### Finding the shear strain between [110] and [001] that gives Ni3Si (Cu3Au type) a target mean nearest-neighbour distance

For Ni3Si (Cu3Au type), find the shear strain between [110] and [001] that gives a mean nearest-neighbour distance of 2.426 Å, to within 0.002 Å. You compute each setting with OFR2 in VASP 6.6.1. For this task, you pick your runs from 0, +1.2, +2.4 and +3.6 % and from nothing else.

A first calculation at 0 % gives 2.446 Å. The first value is too high, and the setting behind it already lies at the edge of the range. The remaining candidates all lie on one side, and +1.2 % comes next. It yields 2.436 Å.

A straight line through the two latest points meets the target at roughly +2.4 %. At +2.4 %, the nearest setting, the result is 2.426 Å. This lies within the tolerance, so the search stops.